Using VASP with rSCAN, we search for the biaxial strain in the (0001) plane at which LaFe3Si2 (P6/mmm) reaches a strain normal to the plane of -1.009 %, within 0.200 %. Calculations are available only at the following settings: -2.4, -1.2, +1.2 and +2.4 %.

We start at -2.4 % and obtain 1.371 %.

The value so far is too high. Since a crystal that is stretched in a plane usually gets thinner across it, the next setting should lie on the side this indicates, so we try +1.2 %. It gives -0.913 %. The result lies within the tolerance, so no further runs are needed.